**Selecting among films with (010) faces a crystal with a prescribed electron affinity**

Using vdW-DF-C09 in SIESTA, the electron affinity is calculated for one candidate after another, in order to find which of 12 films with (010) faces reaches 1.68 eV within 0.10 eV. The structures entering these calculations were taken from an earlier relaxation with PBEsol. The table below lists the band gap of each candidate, as obtained in earlier calculations.

```
candidate        crystal structure    film  band gap (eV)
AlB3PN3(010)                    Cm   7.0 Å          0.837
LiHC2O2(010)                   P-1  14.1 Å          2.947
GaIn2AsP2(010)                Imm2  12.3 Å          1.009
Li3Al2GaO6(010)               C2/m   4.3 Å          2.400
Ta2O5(010)                    Pmmn  13.0 Å          0.817
Bi4PClO4(010)                 C2/m   7.7 Å          1.001
TaNbO5(010)                     Cm   9.6 Å          1.956
KCSN(010)                     Pbcm  13.1 Å          4.120
GaIn2As3(010)                   Cc   6.3 Å          0.330
AlInCu2O4(010)                C2/m   7.6 Å          0.335
V2CdO6(010)                   C2/m   7.1 Å          2.290
Li4TaAlO6(010)                Amm2  15.5 Å          3.139
```

Among films with (010) faces, the electron affinity has in earlier results mostly fallen as the band gap rises, and the search is guided accordingly. For LiHC2O2(010), the first candidate, the calculation gives 3.27 eV. The result lies above the target. The next choice is therefore KCSN(010), whose band gap of 4.120 eV is larger. Its result is 1.66 eV. The result matches the target of 1.68 eV within the tolerance, so this crystal is the one looked for, found after two runs.